# Pressure and the density of Si (Ia-3)

For Si (Ia-3), the question is which pressure gives a density of 2.610 g/cm³ within 0.007 g/cm³. Each run is a SCC-DFTB calculation in DFTB+ 25.1. The answer is limited to the computed settings, which are 0, 1.5, 3 and 4.5 GPa.

Starting at 0 GPa, the run gives 2.519 g/cm³.

The current result is too low, and pressure raises the density. The search therefore moves to 1.5 GPa. This gives 2.555 g/cm³.

The change was in the right direction but too small. A run further on, at 3 GPa, gives 2.591 g/cm³.

Right direction, not far enough: the next run is at 4.5 GPa, giving 2.624 g/cm³.

Neither 3 GPa nor 4.5 GPa, two neighbouring settings, gives a result within the tolerance, although the target of 2.610 g/cm³ lies between them. Setting 4.5 GPa is closer, with 2.624 g/cm³. The target would be reached at about 3.9 GPa on a straight line between the two.

In the following table, the runs are listed in the order in which they were carried out.

| pressure (GPa) | density (g/cm³) |
|---|---|
| 0 | 2.519 |
| 1.5 | 2.555 |
| 3 | 2.591 |
| 4.5 | 2.624 |